### On the biaxial strain in the (0001) plane required for a given maximum zone-centre phonon frequency without LO shift of PtS2 (CdI2 type)

This section seeks the biaxial strain in the (0001) plane that brings the maximum zone-centre phonon frequency without LO shift of PtS2 (CdI2 type) to 333.13 cm⁻¹ within 0.40 cm⁻¹, using a series of PBE+D3(BJ) calculations in GPAW. The set of settings at which calculations were possible is limited to -1.6, -0.8, 0, +0.8 and +1.6 %.

The search begins at 0 %, where the value obtained is 332.16 cm⁻¹.
This value is too low. Since a single run does not indicate in which direction to proceed, a second calculation is made at +1.6 %, which yields 326.49 cm⁻¹.
The last step moved the value away from the target, so the next calculation is made on the other side, at −0.8 %. It gives 333.27 cm⁻¹.
The result is therefore within the tolerance, and the search concludes.
An interpolation between the runs places the exact value of 333.13 cm⁻¹ at approximately −0.699 %.